Which of 11 silicon-doped crystals that contain nitrogen has a substitution energy of 5.50 eV, within 0.30 eV? The substitution energy is calculated for one candidate at a time, with PET-OMat-S in UPET. For each candidate, earlier calculations provide the change in volume per atom. These values are given in the table.

| candidate | crystal structure | defect | change in volume (%) |
|---|---|---|---|
| Al3GaIn2N6 | P3m1 | Si-doped, cell of 36 atoms | -0.7 |
| Ti2AlN | P6_3/mmc | Si-doped, cell of 32 atoms | -0.9 |
| YN | rock salt | Si-doped, cell of 54 atoms | 2.3 |
| Ga4AsN3 | P-43m | Si-doped, cell of 32 atoms | -0.7 |
| Al2Ga3N5 | Cm | Si-doped, cell of 30 atoms | -1.1 |
| Al5BN6 | R3 | Si-doped, cell of 48 atoms | 1.4 |
| AlGa2PN2 | Cm | Si-doped, cell of 24 atoms | -0.4 |
| NbN | I4_1md | Si-doped, cell of 36 atoms | 3.0 |
| GaAl3N4 | Pm | Si-doped, cell of 32 atoms | -1.1 |
| MgGeN2 | P3m1 | Si-doped, cell of 36 atoms | -1.2 |
| GaAlN2 | P-4m2 | Si-doped, cell of 32 atoms | 5.3 |

For silicon-doped crystals that contain nitrogen, earlier results link the change in volume per atom and the substitution energy. A larger change in volume per atom mostly means a higher substitution energy. The choice of candidates follows this rule. We start with Si-doped GaAl3N4, which gives 1.25 eV. The value falls short of the target. Si-doped YN, whose change in volume per atom is larger at 2.3 %, is calculated next. It gives 5.69 eV. This crystal meets the target. The search took two runs.